Finding a crystal with a chosen transverse speed of sound among crystals that contain indium

Problem: among 12 crystals that contain indium, find one with a transverse speed of sound within 0.050 km/s of 1.685 km/s. Method: PET-OMat-S, in UPET, calculating one candidate after another.

The table below lists the mean nearest-neighbour distance for each candidate, taken from earlier calculations.

```
candidate,structure,mean nearest-neighbour distance (Å)
In2CoCu,Heusler,2.754
Sc4InN5,R-3m,2.268
In4Sb3P,Pmm2,2.735
In2SbAs,Pmn2_1,2.726
AlGaIn2Sb3As,Pmm2,2.670
In2NiCu2Ag3,Amm2,2.736
In2Rh,P4/mmm,2.771
In2Pt,I4/mcm,2.863
Al2InSbP2,I-4m2,2.495
ZnIn2SeS3,Cm,2.433
TiIn2CoN4,P-6m2,2.051
AlGa5In2As8,Cm,2.510
```

Earlier calculations on crystals that contain indium show that the transverse speed of sound mostly decreases as the mean nearest-neighbour distance increases. This rule, which we apply only to crystals that contain indium, guides the choice.

1. Starting with AlGa5In2As8, we find a transverse speed of sound of 2.559 km/s.
2. We are above the target, so we move to In2NiCu2Ag3, with a larger mean nearest-neighbour distance of 2.736 Å. Its result is 1.695 km/s.

Since this crystal meets the target, the search is finished after two runs.